Target: a mean nearest-neighbour distance of 2.46 Å, within 0.02 Å, among 12 crystals of space group P-43m. Each candidate is calculated separately with PET-OMat-S in UPET.

Known mean atomic mass of the candidates:

```
candidate    mean atomic mass (u)
NbCu3S4                      51.5
In3BP4                       59.9
Ga3BP4                       43.0
Ti4NiPt3Si4                  79.0
Mg4TeSe3                     57.7
VCu3Se4                      69.7
AlIn3N4                      53.4
Al3BP4                       27.0
Nb4GeC3                      60.0
SiGe7                        67.1
Mg3Cu3As4                    56.3
AlB3P4                       22.9
```

Among crystals of space group P-43m, a higher mean atomic mass mostly goes with a larger mean nearest-neighbour distance, according to earlier results. The choice of the next candidate follows this trend. The search begins with Nb4GeC3, for which the calculated mean nearest-neighbour distance is 2.17 Å. This is too low, so a crystal with a higher mean atomic mass is next: Ti4NiPt3Si4, with a mean atomic mass of 79.0 u. It gives 2.47 Å. This is within the tolerance of the target, so this crystal is the one sought.